The question is at which biaxial strain in the (001) plane the mean nearest-neighbour distance of CaSiO3 (cubic perovskite) comes to 1.929 Å, within 0.001 Å. It was answered by calculations with AM05 using Quantum ESPRESSO. The settings available for the runs are limited to -2.25, -1.5, -0.75 and 0 %.

The calculation at 0 %, the first of the series, gave 1.938 Å. Because stretching a crystal usually moves its atoms apart, a value that is too high indicates on which side the next setting should lie. Accordingly, -0.75 % was tried, with a result of 1.929 Å. With this, the target was reached to within the tolerance after two runs in total.